**The pressure at which PbTiO3 (cubic perovskite) reaches the wanted band gap**

The question was which pressure brings the band gap of PbTiO3 (cubic perovskite) to 2.679 eV, give or take 0.006 eV. I answered it with HSEsol runs in the unnamed code. The structures were relaxed with PBE before these calculations. We can only run it at 0, 4, 8 and 16 GPa.

I began with a run at 0 GPa. It came out at 2.708 eV. The value from the first run was too high, and that run already used an extreme setting. So the search can only go one way. 4 GPa comes next and gives 2.679 eV. So 4 GPa does it, with 2.679 eV. In total I needed two runs.